For InBSbN (Cm), we look for the pressure that gives a density of 6.290 g/cm³ within 0.010 g/cm³. Each run is a calculation with LDA in SIESTA. The setup permits calculations at 0, 0.5, 1 and 1.5 GPa, and no other values can be chosen.

The first run, at 1 GPa, gives 6.359 g/cm³.

It is known that pressure raises the density. With the present value too high, the search therefore continues with 0 GPa, and the result is 6.203 g/cm³.

The last two runs suggest, by a linear estimate, a setting of about 0.56 GPa. The closest one available is 0.5 GPa, and it yields 6.284 g/cm³.

This result lies within the tolerance of the target, and the search ends here.